**Finding the biaxial strain in the (001) plane that gives KLaSn2O6 (P4/mmm) a target band gap**

Target: a band gap of 1.92 eV ± 0.02 eV for KLaSn2O6 (P4/mmm). The setting varied is biaxial strain in the (001) plane, and each run is an r2SCAN calculation in VASP. The available settings are limited to 0, +1, +2 and +3 %.

Run 1 is at +3 % and gives 1.76 eV. An undershoot at the very first run, which used the outermost setting, leaves a single direction open. Moving one step in that direction, to +1 %, gives 2.09 eV.

On a straight-line estimate the target falls at about +2.0 %, so the next run is at the nearest setting, +2 %. It gives 1.92 eV. As this is close enough to the target of 1.92 eV, no further runs were needed.

All of the runs described above are given in the following table, in the order in which they were made.

```json
[
  {"strain (%)": 3, "band gap (eV)": 1.76},
  {"strain (%)": 1, "band gap (eV)": 2.09},
  {"strain (%)": 2, "band gap (eV)": 1.92}
]
```